**Finding the strain along [1-100] under uniaxial stress that gives GaInN2 (P3m1) its wanted uniaxial stress**

At which strain along [1-100] under uniaxial stress does the uniaxial stress of GaInN2 (P3m1) reach 2.9 GPa, within 0.3 GPa? Calculations with PET-MAD-S 1.6 in UPET answer this. Only the settings -1.5, -0.75, +0.75 and +1.5 % are available for a run, and the search stays within them.

At -0.75 %, the first calculation yields -1.6 GPa.

The current result is too low. Since more stretching needs more tensile stress, the next run moves to +1.5 %, which gives 2.9 GPa.

With this value inside the tolerance, no further run is needed.